This search looks for the pressure at which the lattice parameter c of CsKICl (P4/mmm) comes to 6.7473 Å, within 0.0100 Å, using PBEsol+D3 in GPAW. Our setup supports runs at 0, 0.5, 1 and 2 GPa only.

A first run at 0 GPa returns 6.8450 Å.

The current result is too high, and pressure usually shortens the lattice parameters. The next run therefore uses 1 GPa and yields 6.7057 Å.

From a linear estimate on the last two points, the target lies at about 0.70 GPa. The run at the nearest setting, 0.5 GPa, gives 6.7706 Å.

The search ends without a match. 0.5 GPa and 1 GPa are adjacent settings whose results enclose the target of 6.7473 Å, but neither lies within the tolerance. The best result comes from 0.5 GPa, which gives 6.7706 Å. Interpolating linearly, the target corresponds to about 0.68 GPa.